The aim is to determine the biaxial strain in the (0001) plane at which the density of MgCuO2 (P-6m2) reaches 4.594 g/cm³ to within 0.009 g/cm³. The question is addressed through calculations with LDA in SIESTA 5.4.2. Runs were possible at -1, 0, +1 and +2 % only, and the discussion below is confined to these settings.

A first run is made at +1 %, yielding 4.657 g/cm³. At +2 %, the calculation gives 4.596 g/cm³. This setting was selected because the preceding value was too high and because stretching a crystal usually lowers its density. The result agrees with the target of 4.594 g/cm³ to within the tolerance, so no further runs are required.